The aim was to find the pressure for which the lattice parameter c of TiMnO3 (R3c) equals 13.71 Å to within 0.01 Å. To this end, PBEsol calculations were run with VASP. For this search, computations are limited to the settings 0, 2, 4 and 8 GPa.

The search was started at 0 GPa. The result was 13.83 Å. So far the result is too high. It is known that pressure usually shortens the lattice parameters. Accordingly, 2 GPa is chosen as the next setting, and 13.77 Å is obtained. The last two results, joined by a straight line, place the target at about 4.0 GPa. At 4 GPa, the nearest setting available, 13.72 Å was obtained. The value of 13.72 Å at 4 GPa satisfies the target. The search was ended after three runs.

The runs are summarized below in chronological order.

| pressure (GPa) | c (Å) |
|---|---|
| 0 | 13.83 |
| 2 | 13.77 |
| 4 | 13.72 |